**A scan over the strain along a shortest lattice vector under uniaxial stress to reach a wanted film height for ZnIn2S4 (single layer)**

Our aim is a film height of 9.321 Å for ZnIn2S4 (single layer), within 0.007 Å. The setting to vary is the strain along a shortest lattice vector under uniaxial stress, and each run is an LDA calculation in GPAW 26.7.0. Runs can be done at -3, -1.5, 0, +1.5 and +3 %, but not at any setting in between or beyond.

The first run, at 0 %, gives 9.287 Å.

Since the result is too low and the direction is not yet known, we make a second run at -1.5 %. The result is 9.317 Å.

This lies within the tolerance, and we stop here after two runs.